Problem: which of 9 crystals of space group Cm has a mean nearest-neighbour distance of 2.6010 Å, within 0.0200 Å? We calculate the mean nearest-neighbour distance one candidate at a time, with r2SCAN in the unnamed plane-wave code. The following table lists the mean atomic mass of each candidate, which is known beforehand.

```json
[
  {"candidate": "GeSnTe2", "mean atomic mass (u)": 111.6},
  {"candidate": "TiRuW2O8", "mean atomic mass (u)": 53.7},
  {"candidate": "Hf4TeSe2S5", "mean atomic mass (u)": 96.7},
  {"candidate": "AlGa3Sb2As2", "mean atomic mass (u)": 78.7},
  {"candidate": "GaAlAs2", "mean atomic mass (u)": 61.6},
  {"candidate": "Ga5As4P", "mean atomic mass (u)": 67.9},
  {"candidate": "Si3Ge11", "mean atomic mass (u)": 63.1},
  {"candidate": "Al4As2PN", "mean atomic mass (u)": 37.8},
  {"candidate": "Ga4SbAs3", "mean atomic mass (u)": 78.2}
]
```

For crystals of space group Cm, earlier results link the mean atomic mass to the mean nearest-neighbour distance. A higher mean atomic mass mostly comes with a larger mean nearest-neighbour distance. The search follows this trend. A first calculation for AlGa3Sb2As2 yields a mean nearest-neighbour distance of 2.5105 Å. The result falls short of the target. The next candidate should have a higher mean atomic mass. We take Hf4TeSe2S5, whose mean atomic mass is 96.7 u, and obtain 2.5979 Å. This is within the tolerance. So this crystal is the one we were looking for.